Biaxial strain in the plane normal to [001] as a control on the shortest interatomic distance of V2O3 (corundum)

For V2O3 (corundum), the question is which biaxial strain in the plane normal to [001] yields a shortest interatomic distance of 1.952 Å within 0.001 Å. Calculations with PBEsol, carried out in the unnamed plane-wave code, provide the answer. No settings other than -2.65, -2.36, 0, +0.87 and +1.56 % were considered in the runs.

Starting at 0 %, the result is 1.948 Å.

The current value is too low, and the physics offers a clear guide here: stretching a crystal usually moves its atoms apart. Following this, the search turns to +0.87 %, where the value is 1.952 Å.

That result is close enough to the target, so no further runs are needed. In total the search took two runs.